Calculations with r2SCAN+D3(BJ) in VASP 6.6.1 were performed for one candidate at a time, in order to identify among 11 crystals of space group P3m1 one whose maximum zone-centre phonon frequency without LO shift is 354.7 cm⁻¹, within 5.0 cm⁻¹.

For each candidate, the mean nearest-neighbour distance is known from previous calculations and is shown in the table below.

```
candidate  mean nearest-neighbour distance (Å)
ZrHfSe2S2                                 2.59
ZrTiSe2S2                                 2.54
ZrPtSe2S2                                 2.52
Mg2AsCl                                   2.51
Mo2Se3S                                   2.49
Ga3InTe4                                  2.61
Ga3InS4                                   2.38
W2Te2SeS                                  2.56
Al4TeSeS2                                 2.43
HfSnSe2S2                                 2.60
Ga3InSe4                                  2.50
```

For crystals of space group P3m1, earlier results indicate that the maximum zone-centre phonon frequency without LO shift is mostly lower where the mean nearest-neighbour distance is larger. This was taken into account when the candidates were chosen.

A value of 328.4 cm⁻¹ was obtained for the first candidate, ZrPtSe2S2. A crystal with a smaller mean nearest-neighbour distance was needed after this low value, and Mo2Se3S, at 2.49 Å, was calculated, giving 439.1 cm⁻¹. A straight line through the last two results places the target at a mean nearest-neighbour distance of about 2.51 Å. Of the remaining candidates, Mg2AsCl comes nearest (2.51 Å), and it gave 353.5 cm⁻¹. Since the result corresponds to the target of 354.7 cm⁻¹, this crystal was taken as the one sought.